The aim is to find the shear strain between [010] and [001] for which Ge4Te3Se (Cm) has a band gap of 0.444 eV, with a tolerance of 0.008 eV. Each run is a calculation with r2SCAN-L in VASP 6.6.1. All crystal structures were first relaxed with HSE06, and the calculations were then done on those structures. Results can be looked up for the settings 0, +1.8, +3.6 and +5.4 %, but not for any intermediate setting.

The first run, at 0 %, gives 0.469 eV.

With the first run at the edge of the range and its value too high, there is just one direction left. We continue with +1.8 % and obtain 0.448 eV. This meets the target within the tolerance. In total the search took two runs.